Using PBEsol in VASP, I compute the effective electron mass of one candidate after another among 8 crystals of space group Pm-3m that contain chlorine until one is at 0.24 mₑ to within 0.01 mₑ. Here is the band gap of each candidate, as known from earlier work:

```json
[
  {"candidate": "Mg3NCl3", "band gap (eV)": 2.4},
  {"candidate": "K4Br3Cl", "band gap (eV)": 4.5},
  {"candidate": "Na4BrCl3", "band gap (eV)": 4.7},
  {"candidate": "Cs4ClF3", "band gap (eV)": 4.9},
  {"candidate": "Na4Br3Cl", "band gap (eV)": 4.3},
  {"candidate": "K4BrCl3", "band gap (eV)": 4.8},
  {"candidate": "Li4Br3Cl", "band gap (eV)": 5.3},
  {"candidate": "Rb4Br3Cl", "band gap (eV)": 4.3}
]
```

Earlier results for crystals of space group Pm-3m that contain chlorine show that those with a larger band gap mostly have a larger effective electron mass. I use this to choose the next candidate.

Candidate 1 is Li4Br3Cl. Result: 0.37 mₑ.

The result is above the target, so I picked Na4Br3Cl, with a smaller band gap of 4.3 eV. Result: 0.33 mₑ.

Too high. I moved to Mg3NCl3, whose band gap is smaller (2.4 eV), and got 0.24 mₑ.

Close enough to 0.24 mₑ. This is the one.